The lattice parameter c of HfTiSi4 (F222) depends on the pressure. We look for the pressure that gives 8.725 Å, within 0.006 Å. For this we run PBE calculations in CP2K. The runs are limited to 0, 2.5, 5 and 7.5 GPa.

We begin with 0 GPa. This gives 8.763 Å.

So far the result is too high. Since pressure usually shortens the lattice parameters, we move to 2.5 GPa. The result is 8.723 Å.

The result agrees with 8.725 Å within the tolerance. The search ends after two runs.

To hit exactly 8.725 Å, the setting would be about 2.38 GPa. This follows from interpolation between the runs.